Target: a Young's modulus of 124.72 GPa, give or take 10.00 GPa. Candidates: 10 crystals that contain nitrogen. Method: PET-OMAD-S in UPET 0.3.1, one crystal per run.

Here is the formation energy of each candidate, known from earlier calculations:

```
candidate  structure  formation energy (eV/atom)
Hf3Sn3N8         P-6                     −0.6757
InTlN2            Cm                      0.4039
Ta3NbV2N6         P3                     −1.2540
TaNbN             Cm                     −1.0827
Hf3VC2N2        P3m1                     −0.7992
ScAlInN3          Cm                     −1.0515
TaMoN2        P4/mmm                     −0.6975
Hf3NbN4         R-3m                     −1.7475
Al3As2N       Cmc2_1                     −0.6642
Ti2NCl         P-6m2                     −1.2809
```

Earlier results for crystals that contain nitrogen show that those with a higher formation energy mostly have a lower Young's modulus. That guides the choice here.

Starting with Hf3VC2N2, we get a Young's modulus of 273.93 GPa. Too high, so we go to a higher formation energy: InTlN2 (0.4039 eV/atom), which gives 114.16 GPa. The result is below the target, so we move to a lower formation energy. Al3As2N has −0.6642 eV/atom and gives 123.67 GPa. That matches the target of 124.72 GPa, so this crystal is the one, found after three runs.